## Crystals of four elements: locating a target formation energy

Problem: find one of 10 crystals of four elements with a formation energy of -1.657 eV/atom, allowing 0.100 eV/atom. Calculations use WC in SIESTA, one candidate at a time. Values of mean nearest-neighbour distance for the candidates, known from earlier calculations, are given in the table.

| candidate | mean nearest-neighbour distance (Å) |
|---|---|
| Ba2MgB2O6 (R-3m) | 1.71 |
| TaCuRhRu (P4mm) | 2.62 |
| MgZn2CdO4 (Pm) | 2.00 |
| BaSr2Ti3O9 (Cmmm) | 2.11 |
| SrAu2SnO4 (P-3m1) | 2.07 |
| Mg2Mn2Te3Se (P3m1) | 2.85 |
| Zn5CdTe3Se3 (P3m1) | 2.55 |
| Ga5InSb3As3 (Cm) | 2.55 |
| KLaSn2O6 (P4/mmm) | 2.20 |
| InAgSeS (R3m) | 2.72 |

In earlier results for crystals of four elements, crystals with a larger mean nearest-neighbour distance mostly have a higher formation energy. This rule, which applies to crystals of four elements, directs the search.

Start with SrAu2SnO4. The result is -1.098 eV/atom. The value exceeds the target, so the choice moves to a smaller mean nearest-neighbour distance. MgZn2CdO4 (2.00 Å) gives -1.679 eV/atom. The search therefore ends with this crystal.